For B2SbAs (Cm), we look for the strain along [100] under uniaxial stress that brings the band gap to 0.658 eV, allowing a tolerance of 0.007 eV. Each run is an r2SCAN-L calculation in VASP. For this question, results are available only for 0, +1, +2 and +3 %.

We begin at +1 %, which gives 0.704 eV. The result exceeds the target, and we do not yet know which way to go. So we try 0 %, where the value is 0.743 eV.

A linear estimate from the last two runs points to about +2.2 %. The nearest setting we can use is +2 %, and it gives 0.654 eV. That lies close enough to the target of 0.658 eV, and the search is complete after three runs.

The table below lists all the runs described above, in the order in which they were carried out.

```
strain (%)  band gap (eV)
1                   0.704
0                   0.743
2                   0.654
```